The task is to identify which of 8 crystals of three elements has a volume per atom of 12.9 Å³, within 0.4 Å³. The volume per atom is calculated with PBE in VASP 6.6.1, one candidate at a time. The mean atomic mass of each candidate is already known and is listed below.

```
candidate  structure  mean atomic mass (u)
NbVO4         I4_1md                  34.6
Ga2BP3            Pm                  40.5
Ti5CoSb9        P4/n                  92.9
ErFe10Ge2     P4/nmm                  67.0
TiNbCo4        F-43m                  62.8
Mg2Ga2O5      P2_1/m                  29.8
In4As3P           Cm                  89.4
GaNi2Sn3       Fd-3m                  90.5
```

The choice of candidates is guided by earlier results for crystals of three elements, in which a higher mean atomic mass mostly accompanies a larger volume per atom.

Ti5CoSb9 is calculated first. Its volume per atom is 21.1 Å³. As the result exceeds the target, the next candidate should have a lower mean atomic mass. TiNbCo4, at 62.8 u, is chosen and yields 12.4 Å³. The last two results, joined by a straight line, point to a mean atomic mass of about 64.5 u. Calculation for the nearest remaining candidate, ErFe10Ge2 with 67.0 u, returns 13.1 Å³. Accordingly, this is the crystal sought, and the search is concluded.